Finding the biaxial strain in the (0001) plane that gives WMoTe3Se (P3m1) the wanted volume per atom

Using VASP with rev-vdW-DF2, I searched for the biaxial strain in the (0001) plane at which the volume per atom of WMoTe3Se (P3m1) comes to 23.39 Å³, within 0.05 Å³. The settings we could run are -3, -2, -1 and 0 %. Nothing in between was computed.

Starting point 0 %, result 24.10 Å³. The value so far is too high. Since stretching a crystal usually gives it more volume, the next run goes to -1 %, which gives 23.73 Å³. The last two runs, joined by a straight line, hit the target at roughly -1.9 %. -2 % is the nearest setting I can use, and it gives 23.38 Å³. That is within the tolerance, so the search stops here.